Sought: the biaxial strain in the (10-10) plane that gives AlAs (wurtzite) a minimum direct gap of 1.13 eV, within 0.03 eV. All runs were made with WC in GPAW. The geometries were taken from an earlier relaxation with PBEsol. No settings other than 0, +1.2, +2.4 and +3.6 % were considered in the calculations.

The search is started at 0 %, where 1.72 eV is obtained. The extreme setting used first gave too high a value. Consequently, only the settings on one side were left to be tried, and the run with +1.2 % followed, yielding 1.63 eV. The last step went the right way but not far enough, so +2.4 %, further on, is taken next. It gives 1.38 eV. A straight line through the last two runs reaches the target at about +3.6 %. The nearest available setting is +3.6 %, which gives 1.14 eV. This value lies within the tolerance, so the search was concluded after four runs.

For reference, all runs are collected below in the order in which they were performed.

```
strain (%)  minimum direct gap (eV)
0                              1.72
1.2                            1.63
2.4                            1.38
3.6                            1.14
```